Among 12 crystals of four elements, I look for one with a volume per atom of 12.76 Å³, allowing 0.70 Å³ either way. Each candidate is calculated separately with r2SCAN in GPAW 26.7.0.

As a guide, here is the known mean atomic mass of each candidate.

```
candidate	structure	mean atomic mass (u)
Sc3Zn2InO8	R-3m	36
CsLaTa2O6	Fm-3m	73
Sc2TiGeO7	Cm	29
Na3CaLuSe4	P-43m	67
MgCd3Cu2O6	P3m1	49
TiTaAlRu	P4mm	89
Ti3CoPd2Ge3	Amm2	70
ZnCd3Te2Se2	Amm2	102
Sr2TaInO6	Fm-3m	57
Ga2In2SbP3	Cmm2	73
AlInAsP	Pmn2_1	62
Na2SrSiS4	I-42m	36
```

Among crystals of four elements, a higher mean atomic mass mostly goes with a larger volume per atom, as earlier results show. This tells me which candidate to try.

1. My first calculation is for Ti3CoPd2Ge3, and it gives 14.87 Å³.
2. Since the value is too high, I choose a crystal with a lower mean atomic mass, namely AlInAsP at 62 u. Its result is 24.19 Å³.
3. With AlInAsP the value moved the wrong way, which shows that the mean atomic mass is not the only thing that matters. The search goes on. Since the value is too high, I choose a crystal with a lower mean atomic mass, namely Sc2TiGeO7 at 29 u. Its result is 12.82 Å³.

With this crystal I have found the one with 12.76 Å³, after three runs in all.